## The formation energy of Ca4LiB3N6 (Im-3m) as a function of share of Ca replaced by Mg

At what share of Ca replaced by Mg is the formation energy of Ca4LiB3N6 (Im-3m) equal to -0.97 eV/atom, within 0.03 eV/atom? We settle this with r2SCAN calculations in the unnamed code. In this set of calculations, runs are possible at 0, 25, 50, 75 and 100 % and nowhere in between.

A first run at 75 % comes out at -1.05 eV/atom.

Too low so far. A second run at 100 %, to learn the direction, gives -0.91 eV/atom. There is no setting that meets the target. It lies between the results for 75 % and 100 %, and neither is close enough. We keep 100 % as the closest, with -0.91 eV/atom, and note that a linear interpolation gives about 89 % for -0.97 eV/atom.